For FeNi (C2/m) I look for the biaxial strain in the (100) plane that brings the in-plane stress to -5.82 GPa within 0.50 GPa. The runs are PET-OMat-S calculations done in UPET. For this question I am restricted to runs at -1.5, -0.75, +0.75 and +1.5 %.

The first run, at -0.75 %, gives -2.82 GPa. I next try -1.5 %, because the current value is too high and more stretching needs more tensile stress. The run gives -5.86 GPa.

With this value inside the tolerance, the search is complete after two runs. By interpolating between the runs I estimate that exactly -5.82 GPa is reached at about -1.490 %.